A target volume per atom in crystals that contain zinc

The goal: among 9 crystals that contain zinc, find a volume per atom of 18.91 Å³. Within 0.50 Å³ is fine. The volume per atom comes from HSE06, run in VASP 6.6.1, candidate by candidate.

The table lists the mean atomic mass for each candidate. We have those numbers already.

```
candidate           mean atomic mass (u)
ZnCdSe2 (R3m)                         84
Zn2GePbAs4 (C2)                       89
Zn2GaAgS4 (I-42m)                     55
Zn4PC4N7 (P1)                         27
ZnPb4Te5 (C2/m)                      153
Zn2GaAgSe4 (I-42m)                    78
HfZnN2 (I4_1/amd)                     68
Zn2Ge2SbP3 (C2)                       61
ZnAlSbSe (R3m)                        73
```

Earlier results for crystals that contain zinc show a pattern. Those with a higher mean atomic mass mostly have a larger volume per atom. We use that to pick the next candidate.

Start with Zn2GaAgSe4. It comes out at 24.05 Å³.

The value is too high, so we move to a lower mean atomic mass. We take Zn2GaAgS4 (55 u) and get 20.78 Å³.

Linear estimate: a mean atomic mass of about 42 u. Closest remaining: Zn4PC4N7, at 27 u. Value: 14.59 Å³.

So the search ends without a match. From what we have seen, and from the rule we used, the right crystal would have its mean atomic mass between 27 u and 55 u. No remaining candidate has that. The closest was Zn2GaAgS4, with 20.78 Å³.